At what share of Si replaced by Ge does the mean nearest-neighbour distance of WSi2 (I4/mmm) reach 2.67 Å, within 0.01 Å? We answer this with calculations using BEEF-vdW in VASP 6.6.1. Only the following settings are available for runs: 0, 25, 50, 75 and 100 %.

We begin at 0 % and obtain 2.61 Å. An initial calculation at the limit of the range gave a value below the target. Only settings in one direction are therefore left, and 25 % follows with 2.63 Å.

Drawing a straight line through the last two results, we expect the target near 75 %. We run at 75 %, the closest setting available, and obtain 2.67 Å. That is within the tolerance, and the search is complete.